I want to find the number of layers at which PtS2 (CdI2 type) has a minimum direct gap of 1.290 eV, within 0.050 eV. For this I use PBE in CP2K 2026.2. The crystal structures had been relaxed beforehand with a different method, rev-vdW-DF2. For this question I work with the settings 1, 2, 3 and 4 layers only, because those are the ones at which a run can be done.

At 3 layers I obtain 1.129 eV. So far the result is too low, but one point alone does not show the direction. At 4 layers I obtain 0.998 eV.

Wrong direction, then. At 2 layers, on the other side, the result is 1.318 eV. That is within the tolerance, so I stop here.

Here I summarise all of the runs above, keeping the order in which I made them.

```
layers,minimum direct gap (eV)
3,1.129
4,0.998
2,1.318
```